At what biaxial strain in the (110) plane does the density of ScTaSi2O8 (I-4m2) reach 5.474 g/cm³, within 0.005 g/cm³? Calculations with PBEsol in GPAW 26.7.0 answer this. Runs are possible only at -0.75, 0, +0.75 and +1.5 %.

We start at 0 % and get 5.442 g/cm³.

Current value: too low. Because stretching a crystal usually lowers its density, we move to -0.75 %. Result: 5.475 g/cm³.

That is within the tolerance, so no further run is needed. Total: two runs.